Matching a chosen minimum direct gap within a set of crystals that contain chlorine

Goal of this workflow: among 11 crystals that contain chlorine, find one whose minimum direct gap is within 0.2 eV of 5.3 eV. The candidates are calculated one at a time in GPAW 26.7.0 at the HSE06@PBE level. The structures used here were relaxed beforehand with PBE.

To guide the choice, here is the known mean atomic mass of each candidate.

| candidate | structure | mean atomic mass (u) |
|---|---|---|
| CsRbCl8 | Pc | 50 |
| Cs2RbYCl6 | Fm-3m | 65 |
| KClO3 | Pnma | 25 |
| In2Tl2IBr2Cl | P4mm | 120 |
| Ba2Hf2N3Cl3 | P-4m2 | 78 |
| BaCaCl2F2 | R-3m | 48 |
| RbClO3 | R3m | 34 |
| BaCl2 | fluorite | 69 |
| CsInCl2 | Cmcm | 80 |
| Sr2CaCl6 | I4/mmm | 48 |
| Na4MgTe2Cl2 | I4/mmm | 49 |

The search draws on a trend seen in earlier results for crystals that contain chlorine: a higher mean atomic mass mostly comes with a smaller minimum direct gap.

First up is CsRbCl8. The calculation gives a minimum direct gap of 3.9 eV.

The result is below the target. Next is RbClO3, whose mean atomic mass is lower at 34 u, and it comes out at 7.0 eV.

Above target. Going to a higher mean atomic mass, we calculate BaCaCl2F2 (48 u) and get 5.4 eV.

The result lies within the tolerance, which makes this crystal the answer.